Screening crystals of space group P4/mmm by density of states near the Fermi level

LDA calculations in SIESTA, one candidate at a time, are used to find which of 12 crystals of space group P4/mmm has a density of states near the Fermi level of 0.36 states/eV per atom to within 0.02 states/eV per atom.

From earlier calculations, the mean nearest-neighbour distance of each candidate is known:

| candidate | mean nearest-neighbour distance (Å) |
|---|---|
| ZrHfN2 | 2.2503 |
| CuPbTe2 | 2.9467 |
| Nb2SnPbO6 | 2.1696 |
| Sr2TaBiO6 | 2.2095 |
| NiPd2Sn | 2.7271 |
| RhW | 2.7127 |
| NbFePb2O6 | 2.0776 |
| InMo3 | 2.7232 |
| Ba2TaAsO6 | 2.1552 |
| HfTaC2 | 2.2412 |
| ZrZnSeO2 | 2.3002 |
| NiRuSi4 | 2.3431 |

Earlier results for crystals of space group P4/mmm show that those with a larger mean nearest-neighbour distance mostly have a higher density of states near the Fermi level. This guides the choice of the next candidate. First candidate: InMo3, density of states near the Fermi level 0.66 states/eV per atom. Too high, so a crystal with a smaller mean nearest-neighbour distance is next: HfTaC2 (mean nearest-neighbour distance 2.2412 Å). It gives 0.26 states/eV per atom. From the last two results on a straight line, the target lies at about 2.3617 Å in mean nearest-neighbour distance. The run on NiRuSi4 (2.3431 Å) gives 0.35 states/eV per atom. This crystal matches the target within the tolerance, which ends the search after three runs.